The task is to find the biaxial strain in the (0001) plane at which the volume per atom of ZrTiN2 (R-3m) reaches 10.965 Å³, within 0.020 Å³. We answer it with SevenNet-0 calculations in SevenNet. Calculations are available only at -3.6, -2.4, -1.2 and 0 %, so the answer has to be chosen from among these settings.

Starting at -3.6 %, the result is 10.618 Å³.

We know that stretching a crystal usually gives it more volume. With the value so far too low, this tells us to continue with -2.4 %, and that run yields 10.749 Å³.

Taking the last two runs as points on a straight line puts the target at roughly -0.4 %. Running at 0 %, as near to that as the settings allow, gives 10.968 Å³.

With this result inside the tolerance, the search is finished.